To find a crystal with a quasiparticle mass enhancement of 1.34, within 0.01, among 12 crystals of space group R-3m, we calculate the quasiparticle mass enhancement of the candidates one by one, with PBEsol+DMFT in w2dynamics. The structures used here were not relaxed with the same method. They had been relaxed earlier with r2SCAN. DMFT describes the paramagnet at 600 K.

From earlier calculations we already know the maximum lasting d-shell moment of every candidate. They are collected here.

| candidate | max. lasting moment of a d shell (μB) |
|---|---|
| Ta2Al3Co | 0.24 |
| ScTiN2 | 0.09 |
| Ni2PtSi4 | 0.00 |
| VGaS2 | 0.39 |
| TaNb | 0.00 |
| Pd | 0.14 |
| Ti3Mo2 | 0.17 |
| ZrNbC2 | 0.05 |
| NbB2 | 0.08 |
| NbVC2 | 0.16 |
| TiNiSi4 | 0.14 |
| CoNi2RuSi8 | 0.03 |

Earlier results for crystals of space group R-3m show that those with a larger maximum lasting d-shell moment mostly have a larger quasiparticle mass enhancement, and this guides the choice.

For Ni2PtSi4, the first candidate, the quasiparticle mass enhancement is 1.04. Too low. The next candidate, VGaS2, has a larger maximum lasting d-shell moment of 0.39 μB and gives 1.34. With this crystal the target of 1.34 is met, and the search ends after two runs.